**InAg3 (P-3m1): density controlled by biaxial strain in the (0001) plane**

Which biaxial strain in the (0001) plane gives InAg3 (P-3m1) a density of 9.36 g/cm³, to within 0.02 g/cm³? PET-OMat-S runs in UPET settle this. Only the settings -2.4, -1.2, 0, +1.2 and +2.4 % are available for runs.

A first run at -2.4 % yields 9.53 g/cm³. So far the value is too high, and stretching a crystal usually lowers its density. Hence the next run uses 0 %. Result: 9.36 g/cm³. The result is close enough to 9.36 g/cm³, and the search is complete after two runs.